This memo reports a search for the pressure at which TaNbO4 (Cmmm) has a change in volume per atom of -3.731 %, to within 0.200 %. All runs use SevenNet-0 in SevenNet. Runs are available only at 3, 6, 9 and 12 GPa.

Starting at 12 GPa yields -4.851 %. The first run used the setting at one end of the range, and its value came out too low. Only settings on one side remain, so 6 GPa is next. It gives -2.631 %. Drawing a straight line through the last two results puts the target near 9.0 GPa. At 9 GPa, the nearest setting available, the result is -3.784 %. That is within tolerance of the target, so the search stops here.